Calculations with PBE, performed in VASP, are used to find the biaxial strain in the (001) plane at which ZnTe (zinc blende) has a maximum zone-centre phonon frequency without LO shift of 166.15 cm⁻¹, allowing a deviation of 0.50 cm⁻¹. Calculations are available only at the settings -1, 0, +1 and +2 %.

The first run, at -1 %, gives 171.32 cm⁻¹. First run: extreme setting, value too high. Only the settings on one side remain, so 0 % comes next. Result: 167.68 cm⁻¹.

A further step in the same direction is needed, as the target was not yet reached. At +2 %, the result is 162.87 cm⁻¹. A linear estimate from the last two results places the target near +0.6 %. The closest setting that can be used is +1 %, and it yields 165.14 cm⁻¹. Between the neighbouring settings 0 % and +1 %, the result passes the target of 166.15 cm⁻¹, but neither setting gives a value within the tolerance. The closest result, 165.14 cm⁻¹, belongs to +1 %. A linear estimate between the two puts the target at about +0.6 %.

For reference, the runs described above are given below in the order in which they were made.

| strain (%) | max. phonon at Γ, no LO shift (cm⁻¹) |
|---|---|
| -1 | 171.32 |
| 0 | 167.68 |
| 2 | 162.87 |
| 1 | 165.14 |